### Which strain along [001] under uniaxial stress brings KF (rock salt) to the wanted band gap

To find the strain along [001] under uniaxial stress at which the band gap of KF (rock salt) comes to 7.03 eV (within 0.01 eV), I did a series of r2SCAN+D3(BJ)-ATM calculations with the unnamed code. The setup allows runs at -2, -1, 0, +1 and +2 %, but not at any other setting.

I started at 0 %, which gave 6.99 eV.

It came out too low. To find out which way to go, I ran +1 % as well and got 6.94 eV.

Going by a straight line through the last two points, about -0.8 % should hit the target. The nearest setting, -1 %, gave 7.01 eV.

The last two runs, joined by a straight line, point to roughly -1.6 %. I used -2 %, the closest available, and it gave 7.03 eV.

Since that falls inside the tolerance, no further runs were needed. In total it took four runs.

For reference, here are all of these runs in a table, in the order they were done.

| strain (%) | band gap (eV) |
|---|---|
| 0 | 6.99 |
| 1 | 6.94 |
| -1 | 7.01 |
| -2 | 7.03 |